TaTe2 (C2/m): matching a target volume per atom by adjusting the strain along [100] under uniaxial stress

This search asks which strain along [100] under uniaxial stress gives TaTe2 (C2/m) a volume per atom of 24.64 Å³, within 0.03 Å³. The calculations are done with PBE+D3(BJ) in VASP. Runs can be done at -4.5, -3, -1.5 and 0 %, but not at any setting in between or beyond.

Our starting point is 0 %, which gives 25.22 Å³. The value we have is too high, and we know that stretching a crystal usually gives it more volume. That points us to -1.5 %. This run gives 25.01 Å³.

Drawing a straight line through the last two points puts the target near -4.1 %, so we run at -4.5 %, the closest setting available, and get 24.63 Å³. That meets the target of 24.64 Å³. The search is complete after three runs.